The task is to find the share of Hf replaced by Ti that brings the volume per atom of HfO2 (P4_2/nmc) to 10.87 Å³, within 0.03 Å³. Calculations with MACE-MPA-0 in MACE answer it. We restrict the search to 0, 25, 50 and 75 %, since the setup allows runs at these settings only.

The first result is 11.05 Å³, at 25 %. We are above the target, but one result cannot show the direction. A second run at 0 % gives 11.25 Å³. By a linear estimate, the target lies at about 48 %. The run at 50 %, the nearest available setting, gives 10.87 Å³. That meets the tolerance, and the search for 10.87 Å³ ends here.